Finding the pressure that gives RuAs2 (Pnnm) the lattice parameter b we want

For RuAs2 (Pnnm), we look for the pressure that brings the lattice parameter b to 6.10 Å, within 0.01 Å. Each run uses PBEsol in VASP 6.6.1. The runs are limited to 0, 4, 8 and 16 GPa, and nothing in between.

The first run, at 16 GPa, gives 6.03 Å. Right now we are too low. Here the physics helps: pressure usually shortens the lattice parameters. That points us to 8 GPa, which gives 6.10 Å. We are within the tolerance now, so we can stop. In total it takes two runs.